Among 10 films with (101) faces, I looked for one with a work function of 4.19 eV (within 0.02 eV), calculating the candidates one after another with PBEsol in VASP.

The table below lists the mean nearest-neighbour distance for each candidate, taken from earlier calculations.

```json
[
  {"candidate": "Fe2B(101)", "crystal structure": "I4/mcm", "film": "4.8 Å", "mean nearest-neighbour distance (Å)": 2.041},
  {"candidate": "Mn2Fe3Ni5(101)", "crystal structure": "–", "film": "10 Å, Mn at the surface", "mean nearest-neighbour distance (Å)": 2.443},
  {"candidate": "RhPb2(101)", "crystal structure": "I4/mcm", "film": "6.6 Å", "mean nearest-neighbour distance (Å)": 2.744},
  {"candidate": "BaRh2As2(101)", "crystal structure": "I4/mmm", "film": "7.7 Å", "mean nearest-neighbour distance (Å)": 2.561},
  {"candidate": "PdPb2(101)", "crystal structure": "I4/mcm", "film": "11.1 Å", "mean nearest-neighbour distance (Å)": 2.840},
  {"candidate": "BaRu2AsP(101)", "crystal structure": "–", "film": "8 Å, P at the surface", "mean nearest-neighbour distance (Å)": 2.513},
  {"candidate": "VSb2(101)", "crystal structure": "I4/mcm", "film": "8.4 Å", "mean nearest-neighbour distance (Å)": 2.610},
  {"candidate": "Re2Si(101)", "crystal structure": "I4/mmm", "film": "11.1 Å", "mean nearest-neighbour distance (Å)": 2.511},
  {"candidate": "CaCo2SbAs(101)", "crystal structure": "–", "film": "7 Å, Sb at the surface", "mean nearest-neighbour distance (Å)": 2.420},
  {"candidate": "CuBi2(101)", "crystal structure": "I4/mcm", "film": "8.8 Å", "mean nearest-neighbour distance (Å)": 2.726}
]
```

Among films with (101) faces, earlier results indicate that a larger mean nearest-neighbour distance usually goes with a smaller work function. That trend is used to guide the search. For the first candidate, CaCo2SbAs(101), the calculated work function is 4.44 eV. The result is too high, so a crystal whose mean nearest-neighbour distance is larger comes next. That is VSb2(101) (2.610 Å), which gives 4.20 eV. Since this meets the target value 4.19 eV, the search is finished.